### Selection by volume per atom within a set of crystals that contain oxygen

Among 8 crystals that contain oxygen, which one has a volume per atom of 14.6 Å³? The tolerance is 0.2 Å³. Candidates are calculated one after another with vdW-DF-C09 in SIESTA 5.4.2.

The following table gives the mean atomic mass of all candidates. These values were available before the search.

<table>
<tr><th>candidate</th><th>mean atomic mass (u)</th></tr>
<tr><td>ZrHfSeO3 (Pmm2)</td><td>66</td></tr>
<tr><td>VFeO4 (Cmmm)</td><td>28</td></tr>
<tr><td>Ca3V2O8 (C2/m)</td><td>27</td></tr>
<tr><td>Ba2HfTiO6 (Fm-3m)</td><td>60</td></tr>
<tr><td>MgMn2O4 (Cmcm)</td><td>28</td></tr>
<tr><td>NbSO (Cmmm)</td><td>47</td></tr>
<tr><td>LiSbSO (R3m)</td><td>44</td></tr>
<tr><td>CaTiSnPbO6 (F-43m)</td><td>51</td></tr>
</table>

Within crystals that contain oxygen, the mean atomic masses and volumes per atom from earlier results mostly rise together. A higher mean atomic mass thus points to a larger volume per atom. This guides which candidate is tried next.

Candidate one is VFeO4. Its calculated volume per atom is 9.2 Å³. Too low, so we move to a higher mean atomic mass. The candidate is Ba2HfTiO6, at 60 u. The calculation yields 13.5 Å³. This is too low. A crystal with a higher mean atomic mass is next: ZrHfSeO3, with 66 u. It gives 15.5 Å³. After three runs, the screening stops without a suitable crystal. The wanted mean atomic mass should lie between 60 u and 66 u, given the results and the rule that guided the search. No candidate left to try falls inside this window. The nearest value came from ZrHfSeO3, with 15.5 Å³.